## Identifying a crystal among crystals that contain aluminium with a required effective hole mass

Which of 13 crystals that contain aluminium has an effective hole mass of 0.27 mₑ, within 0.02 mₑ? The effective hole mass is calculated for one candidate at a time with PBE in FLEUR. The band gap of each candidate is known from earlier calculations and is listed below.

```
candidate    structure  band gap (eV)
Al4C3             R-3m          1.334
Sc3AlN4           Cmmm          0.308
YAlN2           P4/mmm          0.312
YAl2GaN4          P3m1          2.083
Al4As3P             Cm          1.467
Al3Sb2As          Imm2          1.014
ScAlGa2N4         P3m1          2.360
Na2AlGaO4        P-3m1          1.314
Al2BN3            Immm          2.305
YAl4N5            Immm          1.594
AlIn2P3          I-4m2          1.151
AlP        zinc blende          1.630
Al4As3P           Amm2          1.339
```

For crystals that contain aluminium, previous results indicate that the effective hole mass is mostly larger where the band gap is larger. The choice of candidates is guided accordingly.

Calculation begins with Al2BN3, which gives 0.59 mₑ. Being too high, the last result points to a smaller band gap. AlP, with 1.630 eV, is calculated next and gives 0.35 mₑ. A straight line through the last two results puts the target at a band gap of about 1.405 eV. Of the remaining candidates, Al4As3P (Cm) comes closest (1.467 eV), and it gives 0.26 mₑ. This crystal therefore meets the requirement, and the search concludes after three runs.